**Candidate films with (001) faces for a prescribed surface energy**

The question is which of 9 films with (001) faces has a surface energy of 2.128 J/m², to within 0.050 J/m². Candidates are calculated one after the other with PW91 in SIESTA 5.4.2. The mean nearest-neighbour distance of every candidate is known from earlier calculations. The following table collects these values.

| candidate | crystal structure | film | mean nearest-neighbour distance (Å) |
|---|---|---|---|
| TiO2(001) | P4_2/mnm | 5.9 Å | 1.8019 |
| WMo2(001) | Fmmm | 6.7 Å | 2.6875 |
| Cu(001) | fcc | 8.9 Å | 2.5335 |
| PtSi(001) | Pnma | 9.0 Å | 2.4284 |
| NiSi(001) | P2_13 | 8.9 Å | 2.3394 |
| OsO2(001) | rutile | 6.4 Å | 1.8943 |
| NiCu2(001) | I4/mmm | 15.8 Å | 2.5012 |
| MgO(001) | rock salt | 4.2 Å | 2.1313 |
| ZrNi(001) | Cmcm | 10.2 Å | 2.5873 |

Earlier work on films with (001) faces links the mean nearest-neighbour distance to the surface energy. Where the mean nearest-neighbour distance is larger, the surface energy is mostly higher as well. This guides the selection.

For the first candidate, WMo2(001), the surface energy is 2.984 J/m².

The value exceeds the target, so the search moves to a smaller mean nearest-neighbour distance. The next candidate, PtSi(001), has 2.4284 Å. It yields 1.538 J/m².

Drawing a straight line through the two latest results gives a mean nearest-neighbour distance of roughly 2.5341 Å. Among those left, Cu(001) lies nearest, at 2.5335 Å. It yields 1.757 J/m².

The target lies above this value. The next crystal should have a larger mean nearest-neighbour distance, and ZrNi(001), at 2.5873 Å, is chosen. Its result is 2.082 J/m².

This crystal is therefore the one sought, and the search ends.